We want to find the pressure at which Al3Pt2 (P-3m1) has a mean nearest-neighbour distance of 2.491 Å, to within 0.004 Å, using PET-OMat-S calculations in UPET. Calculations are available only at the following settings: 0, 4, 8, 12 and 16 GPa.

The first run, at 0 GPa, gives 2.529 Å. With the result too high, we can rely on a simple physical fact: pressure usually brings the atoms closer together. The setting that this suggests next is 4 GPa, and it gives 2.507 Å. Drawing a straight line through the two most recent results, the target lies at roughly 6.9 GPa. At the nearest setting, 8 GPa, the result is 2.489 Å. This is within the tolerance, so the search ends here after three runs.